**Finding the pressure that gives LaB6 (Pm-3m) a chosen lattice parameter a**

The goal here is to find the pressure at which LaB6 (Pm-3m) has a lattice parameter a of 4.1126 Å, within 0.0040 Å. We answer this with PET-OMat-S, using UPET. The runs can only be made at the following settings: 0, 2.5, 5 and 10 GPa.

The search begins with a run at 0 GPa, which gives 4.1549 Å.

To correct a value that is too high, we use the fact that pressure usually shortens the lattice parameters. This leads to 5 GPa, and the run gives 4.1146 Å.

That is close enough to 4.1126 Å, and no further runs are needed.